Goal of this search: an in-plane stress of -7.956 GPa for ZrMoN2 (C2/m), with a tolerance of 0.700 GPa. The setting varied is biaxial strain in the (001) plane. Calculations use PBEsol in VASP 6.6.1. Each run must use one of the listed settings. These are -1.6, -0.8, +0.8 and +1.6 %.

We start at +1.6 %. The result is 6.371 GPa. We know that more stretching needs more tensile stress. The current value is too high. This points to +0.8 % as the next setting. The result is 3.247 GPa. The linear estimate from the last two runs is -2.07 %. Nearest to that is -1.6 %, which gives -7.502 GPa. The result matches -7.956 GPa within the tolerance. We stop here.

The table below lists every run described above, in the order in which it was made.

| strain (%) | in-plane stress (GPa) |
|---|---|
| 1.6 | 6.371 |
| 0.8 | 3.247 |
| -1.6 | -7.502 |